Transverse speed of sound across crystals of three elements

Which of 11 crystals of three elements gives a transverse speed of sound of 1.440 km/s? We accept results within 0.090 km/s. Calculations use CHGNet 0.3.0 in the chgnet package, one candidate at a time. We list the mean atomic mass of each candidate, which is already known.

| candidate | structure | mean atomic mass (u) |
|---|---|---|
| LaRh3B | Pm-3m | 91.7 |
| CaSnO3 | cubic perovskite | 41.4 |
| TiV3O8 | P2/m | 27.4 |
| HfGeO4 | I-4m2 | 52.5 |
| ZnSnN2 | P3m1 | 53.0 |
| BiAsO4 | Cmcm | 58.0 |
| Fe3SbO7 | R3m | 36.5 |
| RuWO5 | Amm2 | 52.1 |
| Sr3BiP | Pm-3m | 100.6 |
| FeSbO4 | I4_1md | 40.3 |
| TiNiO3 | R-3 | 30.9 |

We pick candidates using earlier results for crystals of three elements. In that group, a higher mean atomic mass mostly means a lower transverse speed of sound.

The search begins with TiNiO3, which gives 3.352 km/s.

Above target. The next choice is LaRh3B, with a higher mean atomic mass of 91.7 u. Its result is 1.412 km/s.

This crystal meets the target of 1.440 km/s within the tolerance. We stop here, after two runs.